# Target formation energy in crystals that contain cadmium

Which of 13 crystals that contain cadmium has a formation energy of -1.530 eV/atom, within 0.090 eV/atom? The formation energy is calculated with PBEsol in SIESTA, one candidate at a time. Known values of mean atomic mass for all candidates:

```
candidate	structure	mean atomic mass (u)
Zn3Cd2Se2S3	R3m	68
MgCd3O4	P-43m	53
NaCdSi	P4/nmm	54
CdPbH4	P4/mmm	54
Cd5TeS4	I-4m2	82
CdSn2O5	Cmcm	54
CdNi3C	Pm-3m	60
CdPbTe2	Fd-3m	144
Li2CdSn	Heusler	61
Mg2Zn3CdO6	R3	38
CdF2	fluorite	50
Mg3Cd2O5	Immm	38
CdNi2O4	spinel	42
```

Among crystals that contain cadmium, a higher mean atomic mass has mostly gone with a higher formation energy in earlier results, and the search uses this as a guide. The search begins with CdF2, which gives -2.322 eV/atom. That is too low, so a crystal with a higher mean atomic mass comes next: Zn3Cd2Se2S3, with a mean atomic mass of 68 u. It gives -0.631 eV/atom. A straight line through the last two results puts the target at a mean atomic mass of about 58 u. Of the remaining crystals, CdNi3C comes nearest (60 u) and gives -0.045 eV/atom. The result for CdNi3C moved away from the target, against the rule of thumb, so the mean atomic mass is not all that counts. The search continues. Since the value is above the target, the next candidate has a lower mean atomic mass: MgCd3O4 at 53 u, giving -1.477 eV/atom. The calculation for MgCd3O4 gives -1.477 eV/atom, which meets the target. In total, four runs were needed.